Adjusting share of Ga replaced by In to reach a target effective electron mass for Ga3AsP2 (Cmc2_1)

Using PBEsol in VASP 6.6.1, I search for the share of Ga replaced by In that gives Ga3AsP2 (Cmc2_1) an effective electron mass of 0.047 mₑ, with a tolerance of 0.004 mₑ. The workflow only runs at a fixed set of settings, so I can choose among 16.7, 66.7, 83.3 and 100 % and no other values.

The run at 83.3 % comes first and gives 0.035 mₑ. Since the result is too low and one point does not show the direction, I add a run at 100 %. It yields 0.027 mₑ.

From the last two runs, a linear estimate gives roughly 58 %. I use 66.7 %, as close as the settings allow, and get 0.047 mₑ. That is within the tolerance, so the search stops here.